## Which strain along [100] under uniaxial stress sets the density of Ta3CN2 (C2/m) to a given value

Question: at what strain along [100] under uniaxial stress does the density of Ta3CN2 (C2/m) reach 14.830 g/cm³, within 0.006 g/cm³? I answered this with r2SCAN calculations in VASP. There are no runs outside -1, -0.5, 0, +0.5 and +1 %, so intermediate settings cannot be checked.

First run, at -0.5 %: 14.842 g/cm³.

Current result: too high. Stretching a crystal usually lowers its density, so the correction points one way, and 0 % is the next run. It gives 14.810 g/cm³.

The search ends without a setting inside the tolerance. 14.830 g/cm³ lies between the results of the neighbouring settings -0.5 % and 0 %. Of the two, -0.5 % is closer, with 14.842 g/cm³. Drawing a straight line between both results gives about -0.31 % at the target.